Selection among crystals that contain magnesium by band gap

The aim is to find, among 11 crystals that contain magnesium, a crystal whose band gap equals 2.6 eV to within 0.1 eV. Candidates are evaluated successively by LDA calculations with GPAW.

The candidates and their known mean atomic mass are listed as follows.

```
candidate,mean atomic mass (u)
MgNiBi (half-Heusler),97.3
MgTiBi2O6 (R3),58.6
LiMgSb (half-Heusler),51.0
MgV2CdO7 (C2),31.9
MgMoN2 (P6_3/mmc),37.1
MgZnSe2 (P6_3mc),61.9
Mg3Ag4Pt4Pb (Pmm2),124.3
MgHg2Te3 (I-4m2),134.7
MgHfSb2 (R-3m),111.6
Mg4TeSe3 (P-43m),57.7
MgH2 (rutile),8.8
```

As earlier results for crystals that contain magnesium show, candidates whose mean atomic mass is higher usually have a band gap that is smaller. The search is steered by this trend.

The search starts with LiMgSb, which gives 1.1 eV.

This result is too low, so a crystal with a lower mean atomic mass is chosen next: MgH2, with a mean atomic mass of 8.8 u. It gives 3.4 eV.

A linear estimate from the two most recent results suggests a mean atomic mass of approximately 23.5 u. The nearest remaining candidate is MgV2CdO7, with 31.9 u, which yields 2.6 eV.

With this result, the desired crystal has been found after three runs in total.